The task is to find the biaxial strain in the (10-10) plane that brings the volume per atom of Zr2Hf3O10 (R-3m) to 11.002 Å³, within 0.020 Å³, using PET-OMat-S in UPET 0.3.1. Here the choice is fixed in advance: a run is possible at 0, +1.5, +3 and +4.5 % and at no other setting.

Our first run is at +1.5 %, and it returns 11.148 Å³. Here is the reasoning. The value is too high, and stretching a crystal usually gives it more volume. Following that, we pick 0 % and get 10.988 Å³.

Here the result is inside the tolerance, and the search is done after two runs. An interpolation between the runs gives about +0.13 % as the setting for exactly 11.002 Å³.